Biaxial strain in the (0001) plane and the band gap of CaH2O2 (P-3m1)

We seek the biaxial strain in the (0001) plane at which CaH2O2 (P-3m1) has a band gap of 4.126 eV, within 0.010 eV. The answer comes from PBE+D3(BJ) calculations in CP2K 2026.2. Only the settings -1.5, -0.75, 0, +0.75 and +1.5 % are available for runs.

At 0 %, the first run yields 4.247 eV. This lies above the target. To learn which way to go, a second run follows at -0.75 %. It yields 4.307 eV. A linear estimate from the last two runs points to about +1.51 %. We run the closest setting, +1.5 %, and get 4.127 eV. This is within the tolerance, and the search ends.